My aim is a crystal among 10 crystals of space group P4/mmm that contain oxygen with a volume per atom of 10.690 Å³, give or take 0.100 Å³. I run PBE+U calculations in the unnamed plane-wave code for one candidate after another.

The mean atomic mass of each candidate is already known and is listed below.

| candidate | mean atomic mass (u) |
|---|---|
| Sr2TiTaO6 | 50.0 |
| Ba2TiSnO6 | 53.7 |
| Hf3GeO8 | 61.3 |
| Ba2HfNbO6 | 64.2 |
| Sr2ZrHfO6 | 54.1 |
| Ti3GeO8 | 28.7 |
| Nb3GeO8 | 39.9 |
| HfTi2Pb3O9 | 69.3 |
| TiAlBi2O6 | 58.9 |
| Ba2HfTiO6 | 59.7 |

For crystals of space group P4/mmm that contain oxygen, the volume per atom is mostly larger where the mean atomic mass is higher, according to earlier results. This guided my choice.

The first candidate is Ba2HfNbO6, with a volume per atom of 14.448 Å³.

Above target, so the next candidate is Ti3GeO8, with a lower mean atomic mass of 28.7 u. It gives 9.516 Å³.

From a linear estimate over the last two runs, the mean atomic mass should be about 37.2 u. The closest remaining candidate is Nb3GeO8 at 39.9 u, which gives 10.683 Å³.

I therefore ended the search here, since this is the crystal I set out to find.